This section determines the shear strain between [001] and [110] that brings the maximum zone-centre phonon frequency without LO shift of AlNi (CsCl type) to 313 cm⁻¹, to within 2 cm⁻¹, using optB88-vdW as implemented in VASP. Calculations are available only at the settings 0, +2.25, +4.5 and +6.75 %.

At 0 %, the first calculation yields 280 cm⁻¹. The result of the first run, made at an end of the range, is too low. Only settings on one side are left, and +2.25 % comes next, giving 296 cm⁻¹. A straight line through the last two runs reaches the target at about +4.6 %. The nearest available setting is +4.5 %, which gives 313 cm⁻¹. This meets the target of 313 cm⁻¹ within the tolerance, and the search concludes after three runs.

The following table summarizes every run in the order in which it was performed.

| strain (%) | max. phonon at Γ, no LO shift (cm⁻¹) |
|---|---|
| 0 | 280 |
| 2.25 | 296 |
| 4.5 | 313 |